Calculations with PBE, run in SIESTA, were used to find the strain along [010] under uniaxial stress that brings the mean nearest-neighbour distance of BaVSO2 (Pmm2) to 2.158 Å, allowing a deviation of 0.001 Å. For this question the available runs cover 0, +0.75, +1.5 and +2.25 % only.

At +1.5 %, the starting point, the calculation yields 2.161 Å. So far the result is too high. It is known that stretching a crystal usually moves its atoms apart, so 0 % is the natural next step, and it gives 2.155 Å. A linear estimate from the last two results puts the target near +0.75 %, so the next run is at +0.75 %, the closest setting available, and gives 2.158 Å. The result lies within the allowed deviation from the target, so the search ends after three runs.

For reference, every run mentioned so far appears below, in the sequence in which it was performed.

```
strain (%),mean nearest-neighbour distance (Å)
1.5,2.161
0,2.155
0.75,2.158
```